This search finds the biaxial strain in the (10-10) plane that gives AlN (wurtzite) a minimum direct gap of 3.916 eV, within 0.009 eV. Each run is a PBEsol calculation in FLEUR. The geometries used here were relaxed with PBE in an earlier step. The accessible settings are limited to -1, -0.5, 0, +0.5 and +1 %.

The search starts at −0.5 %, which gives 4.014 eV.

One run cannot show the direction for a value above the target. A run at −1 % is added and gives 4.049 eV.

A straight line through the last two runs reaches the target at about +0.90 %. The nearest available setting, +1 %, gives 3.892 eV.

The linear estimate from the last two runs is about +0.69 %. The closest setting available is +0.5 %, which gives 3.936 eV.

The search ends without a match. The neighbouring settings +0.5 % and +1 % give results on either side of 3.916 eV, both outside the tolerance. +0.5 % comes closest, with 3.936 eV. Linear interpolation puts the target at about +0.73 %.